I used PBEsol in VASP to find which of 11 crystals of space group F-43m reaches a maximum zone-centre phonon frequency without LO shift of 862.9 cm⁻¹. The tolerance was 30.0 cm⁻¹, and each run covered one candidate.

The volume per atom of every candidate is already known from earlier calculations. I have listed them below.

| candidate | volume per atom (Å³) |
|---|---|
| ZrNi4Cu | 12.185 |
| AlNiCu2 | 11.604 |
| Mg4TiSnO8 | 10.903 |
| MoTeS | 21.736 |
| BaTaSbO6 | 13.929 |
| Mg4SiPbO8 | 10.762 |
| InCuAgPd | 15.681 |
| Li2CdAg | 16.878 |
| LiGaInPt | 15.810 |
| InCd2Ag | 20.797 |
| BaZnFeH6 | 10.134 |

I went by a trend seen in earlier results for crystals of space group F-43m. Those with a larger volume per atom mostly have a lower maximum zone-centre phonon frequency without LO shift.

The search began with BaZnFeH6. That gives 1721.3 cm⁻¹.

The value is too high. Next came Li2CdAg, with a larger volume per atom of 16.878 Å³. That gives 351.4 cm⁻¹.

From the last two runs, a linear estimate gives a volume per atom of roughly 14.360 Å³. BaTaSbO6 has 13.929 Å³, the nearest of those left. The result is 883.6 cm⁻¹.

That matches the target of 862.9 cm⁻¹. The search ends with this crystal, after three runs.